At which strain along [0001] under uniaxial stress does the mean nearest-neighbour distance of SiC (R3m) reach 1.8955 Å, within 0.0006 Å? We answer this with a series of MACE-MPA-0 calculations in MACE 0.3.16. Only the settings -1, -0.5, 0, +0.5 and +1 % were available for the calculations, and any answer must be drawn from them.

We begin at 0 %, which yields 1.8995 Å. The value so far was too high. Because stretching a crystal usually moves its atoms apart, the next run used -0.5 %, which gave 1.8952 Å. The value is therefore acceptable, and the search concludes after two runs in total.